Screening crystals that contain scandium for a target value of the maximum zone-centre phonon frequency without LO shift

Using PET-OMAD-S in UPET, the maximum zone-centre phonon frequency without LO shift is calculated for one candidate after another, in order to find which of 13 crystals that contain scandium reaches 278 cm⁻¹ within 20 cm⁻¹.

The mean nearest-neighbour distance of each candidate is known from earlier calculations and is listed below.

| candidate | mean nearest-neighbour distance (Å) |
|---|---|
| ScTaIn2As2 (F222) | 2.790 |
| ScS (rock salt) | 2.572 |
| ScAgSn (half-Heusler) | 2.781 |
| ScAl2GaN4 (P2/m) | 2.065 |
| ScAl2InN4 (P4mm) | 2.013 |
| YSc5N6 (P2/m) | 2.237 |
| Sc5GaN6 (C2/m) | 2.196 |
| CsScSe2 (R-3m) | 2.914 |
| ScAlN2 (P-4m2) | 1.965 |
| ScCdAg2 (Heusler) | 2.878 |
| Y3Sc2InAs6 (P3m1) | 2.792 |
| ScInCdC2 (P-4m2) | 2.341 |
| YSc2In2N5 (R-3m) | 2.292 |

Among crystals that contain scandium, the maximum zone-centre phonon frequency without LO shift has in earlier results mostly fallen as the mean nearest-neighbour distance rises, and the search is guided accordingly.

1. For ScAl2InN4, the first candidate, the calculation gives 762 cm⁻¹.
2. Since the value is too high, a candidate with a larger mean nearest-neighbour distance is chosen, namely Y3Sc2InAs6 (2.792 Å). The calculation gives 265 cm⁻¹.

This crystal therefore satisfies the condition, and the search ends after two runs.